Matching a target mean nearest-neighbour distance among crystals of space group C2/c

Among 12 crystals of space group C2/c, which one reaches a mean nearest-neighbour distance of 2.4557 Å, within 0.0300 Å? Calculations with PET-MAD-S 1.6+D3(BJ) in UPET 0.3.1 go through them one at a time. Already known for all candidates is the mean atomic mass, listed below.

| candidate | mean atomic mass (u) |
|---|---|
| Ca3Ga2N4 | 35 |
| Ca3Al2N4 | 26 |
| LiSbS2 | 48 |
| TiBr4 | 73 |
| Ca3Sc2N4 | 30 |
| AuSbS3 | 83 |
| BaTiS4 | 52 |
| BiAsN2F2 | 58 |
| FeC5O5 | 18 |
| YAuS3 | 76 |
| GeF4 | 30 |
| RuO4 | 33 |

In earlier results for crystals of space group C2/c, a larger mean nearest-neighbour distance mostly came with a higher mean atomic mass, so the mean atomic mass serves as a guide. For the first candidate, Ca3Ga2N4, the calculated mean nearest-neighbour distance is 2.1055 Å. That is too low, so a crystal with a higher mean atomic mass is next: BiAsN2F2, whose mean atomic mass is 58 u. It gives 1.8064 Å. Contrary to the rule of thumb, BiAsN2F2 moved the result away from the target. Other factors besides mean atomic mass are at work, so the search continues. Since the value falls short, we turn to AuSbS3, with a higher mean atomic mass of 83 u. The result is 2.4326 Å. This is the crystal we were looking for, found after three runs.